I sought the strain along [100] under uniaxial stress at which the band gap of AlGaO3 (C2/m) reaches 3.419 eV within 0.004 eV, using PBE+D3(BJ) calculations in CP2K. For the geometries, I used structures relaxed beforehand with a different method, PBEsol. Calculations can be carried out only at the following settings: -1.6, -0.8, 0, +0.8 and +1.6 %.

My first run used +1.6 % and gave a value of 3.333 eV. My first run, at an end of the range of settings, fell short of the target. With every remaining setting on one side of it, I continued with +0.8 % and obtained 3.355 eV.

A linear estimate from the last two runs places the target near -1.53 %. I therefore ran at -1.6 %, the closest setting available, and obtained 3.419 eV. This is close enough to 3.419 eV to fall within the tolerance, so no further runs were needed.